Among 10 films with (11-20) faces, we look for an electron affinity of 3.8 eV, within 0.1 eV, by computing one candidate at a time with PBEsol+D3 in GPAW. Before computing these values, we optimize the structures with PBEsol. We list the band gap of all candidates, taken from earlier calculations, in the table below.

| candidate | crystal structure | film | band gap (eV) |
|---|---|---|---|
| Ga2InP3(11-20) | P3m1 | 3.9 Å | 1.8 |
| AlGaPN(11-20) | P3m1 | 5.3 Å | 1.0 |
| MgZnNF(11-20) | P-6m2 | 3.5 Å | 2.4 |
| AlGaAsN(11-20) | P3m1 | 3.6 Å | 2.3 |
| In2SbAs(11-20) | R3m | 4.5 Å | 1.3 |
| SnGeSiC(11-20) | P3m1 | 7.4 Å | 0.3 |
| Cd2HgTe2Se(11-20) | P3m1 | 9.0 Å | 1.1 |
| Zn2Cd2TeS3(11-20) | P3m1 | 4.0 Å | 2.8 |
| Al2InAsP2(11-20) | P3m1 | 10.0 Å | 0.9 |
| Bi2TeSe(11-20) | R-3m | 4.7 Å | 0.2 |

The choice of candidates follows a trend seen in earlier results for films with (11-20) faces. In these, a larger band gap usually comes with a smaller electron affinity. We start with Zn2Cd2TeS3(11-20) and obtain an electron affinity of 3.2 eV. Since the result is too low, the next candidate has a smaller band gap. Ga2InP3(11-20) (1.8 eV) gives 3.8 eV. This makes it the crystal sought, and the search stops here.